# A wanted maximum zone-centre phonon frequency without LO shift among crystals of space group P-6

Which of 8 crystals of space group P-6 has a maximum zone-centre phonon frequency without LO shift of 641 cm⁻¹, within 20 cm⁻¹? We calculate the maximum zone-centre phonon frequency without LO shift with PET-OMat-S in UPET, one candidate at a time. The bulk modulus of each candidate is known from earlier calculations and appears below.

| candidate | bulk modulus (GPa) |
|---|---|
| Hf3Co3SiGe2 | 169.1 |
| TaWCN | 309.6 |
| Ti6FeTeS | 128.0 |
| TaAlN2 | 233.0 |
| Ti3Co3SiGe2 | 167.9 |
| Ca3Ag3SbP2 | 58.1 |
| Ir3Mo3SiGe2 | 231.6 |
| Zr3Co3SiGe2 | 156.2 |

In crystals of space group P-6, a higher bulk modulus usually comes with a higher maximum zone-centre phonon frequency without LO shift, according to earlier results. The search relies on this.

The first calculation treats Ca3Ag3SbP2 and yields 225 cm⁻¹.

The value is too low. Next comes TaAlN2, with a higher bulk modulus of 233.0 GPa, and it gives 682 cm⁻¹.

From a straight line through the last two points, the target falls at a bulk modulus of about 217.3 GPa. We take Ir3Mo3SiGe2 (231.6 GPa), the nearest one left, and get 431 cm⁻¹.

The search ends without a match. The results so far and the search rule place the wanted crystal at a bulk modulus between 231.6 GPa and 233.0 GPa, but no untried candidate falls in that range. The closest result is that of TaAlN2, at 682 cm⁻¹.